**Searching crystals of space group P3m1 that contain tin for a given maximum zone-centre phonon frequency without LO shift**

Among 15 crystals of space group P3m1 that contain tin, one is sought whose maximum zone-centre phonon frequency without LO shift is 265.4 cm⁻¹, within 30.0 cm⁻¹. Each candidate is calculated in turn, using PBE in the unnamed code.

The following table collects known values. It lists the mean nearest-neighbour distance of each candidate, as found in earlier calculations.

```
candidate   mean nearest-neighbour distance (Å)
Ge13Sn3                                   2.533
Ge2Sn3C                                   2.452
Si3GeSn2C4                                2.038
CdSnTeSe                                  2.810
MgSnN2                                    2.065
ZnSn2Te2Se                                2.836
CuAuSnBi                                  2.739
HgSn2Te2Se                                3.064
Si2SnPb5                                  2.755
GeSn2Te2Se                                2.948
Si4SnC5                                   1.909
SiGe4Sn3                                  2.573
Si3Ge3Sn2                                 2.500
Cd3Sn3Se5S                                2.728
TlAuSnF6                                  2.140
```

Earlier results for crystals of space group P3m1 that contain tin show that those with a larger mean nearest-neighbour distance mostly have a lower maximum zone-centre phonon frequency without LO shift. This guides the choice. The search starts with CuAuSnBi. It gives 176.7 cm⁻¹. Since this is too low, Ge13Sn3 is chosen next. Its mean nearest-neighbour distance, 2.533 Å, is smaller. It gives 262.1 cm⁻¹. That matches the target. No further crystal needs to be checked.